Matching a desired change in volume per atom within a set of chlorine-doped crystals that contain sulfur

The task is to find, among 10 chlorine-doped crystals that contain sulfur, a crystal whose change in volume per atom is -0.91 %, allowing a deviation of 0.06 %. We calculate the candidates one after another with rev-vdW-DF2 in Quantum ESPRESSO. Earlier calculations have already given the distance to the site's neighbours of every candidate. These values are collected in the following table.

```
candidate  crystal structure                      defect  mean distance to neighbours (Å)
PbS                   P6_3mc  Cl-doped, cell of 36 atoms                            3.142
WMoTeS3                 P3m1  Cl-doped, cell of 24 atoms                            2.538
WMoTe3S                 P3m1  Cl-doped, cell of 24 atoms                            2.571
TiMoTe2S2               P3m1  Cl-doped, cell of 24 atoms                            2.535
GeSb2Te3S                R3m  Cl-doped, cell of 28 atoms                            3.016
WMoTe2SeS               P3m1  Cl-doped, cell of 24 atoms                            2.505
BiSBr                   Pnma  Cl-doped, cell of 24 atoms                            2.921
Nb2CS2                  R-3m  Cl-doped, cell of 35 atoms                            2.606
WMo3Te6S2              P-6m2  Cl-doped, cell of 36 atoms                            2.589
TaMo3S8                P-6m2  Cl-doped, cell of 36 atoms                            2.506
```

It helps to know a trend seen in earlier results for chlorine-doped crystals that contain sulfur: a larger distance to the site's neighbours usually comes with a larger change in volume per atom. We rely on this trend when picking candidates. A first calculation is made for Cl-doped WMoTeS3. The result is 0.67 %. This is too high, so we next choose a crystal with a smaller distance to the site's neighbours: Cl-doped WMoTe2SeS, whose distance to the site's neighbours is 2.505 Å. It gives -1.22 %. The result lies below the target. We therefore turn to Cl-doped TiMoTe2S2, which has a larger distance to the site's neighbours of 2.535 Å, and obtain 0.19 %. Since the value is too high, the next candidate should have a smaller distance to the site's neighbours. We take Cl-doped TaMo3S8 (2.506 Å) and find -0.40 %. At this point the search has no crystal to propose. With -0.91 % as the goal, the results so far and the rule we followed indicate a distance to the site's neighbours between 2.505 Å and 2.506 Å for the wanted crystal. None of the remaining candidates has a value in that range. For reference, the closest result was that of Cl-doped WMoTe2SeS, at -1.22 %.